For Hg4TeSe3 (P-43m), we search for the biaxial strain in the (001) plane that gives a density of 8.093 g/cm³ within 0.009 g/cm³. The calculations use Stillinger-Weber in LAMMPS 22 Jul 2025. Calculations are possible at 0, +1, +2 and +3 % and at no intermediate or further settings.

At 0 %, the first run yields 8.217 g/cm³.

So far the result is too high, and stretching a crystal usually lowers its density. The search therefore continues with +2 % and obtains 8.095 g/cm³. This lies within the tolerance of the target, so the search ends.